The question addressed here is which of 16 crystals that contain tantalum reaches a band gap of 3.565 eV, with a tolerance of 0.200 eV. It is answered by calculating the band gap with HSE06 in VASP, candidate by candidate. For each candidate, the formation energy is available from earlier work and appears in the table below.

| candidate | structure | formation energy (eV/atom) |
|---|---|---|
| TaNO | P2_1/c | -2.0639 |
| LiTaO2 | P6_3/mmc | -2.5020 |
| TaP | rock salt | -0.4777 |
| TiTa3C4 | Pm-3m | -0.8521 |
| TaNbC2 | P-6m2 | -0.6103 |
| TaPt | CsCl type | -0.3440 |
| TaVBi2O8 | I-4m2 | -2.0720 |
| KTaO2 | P6_3/mmc | -2.1503 |
| ScHfTaO6 | P4_2nm | -3.4798 |
| NaTaO3 | R3c | -2.7644 |
| ScTaPb2O6 | P2_1/c | -2.4531 |
| BaCaScTaO6 | F-43m | -3.2873 |
| TaCuAg2Te4 | P-42m | -0.3659 |
| TaInO4 | P2/c | -2.4822 |
| TaNb3Ga4O16 | C2 | -2.4936 |
| ScTaPb2O6 | Fm-3m | -2.4352 |

Previous results for crystals that contain tantalum suggest that the band gap is mostly smaller when the formation energy is higher, and the candidates are chosen accordingly.

The first candidate is TaP, whose band gap comes out as 0.000 eV. With the value too low, ScTaPb2O6 (P2_1/c) is chosen next for its lower formation energy of -2.4531 eV/atom. The calculation returns 3.618 eV. The deviation from the target is within the tolerance, which identifies this crystal as the one sought.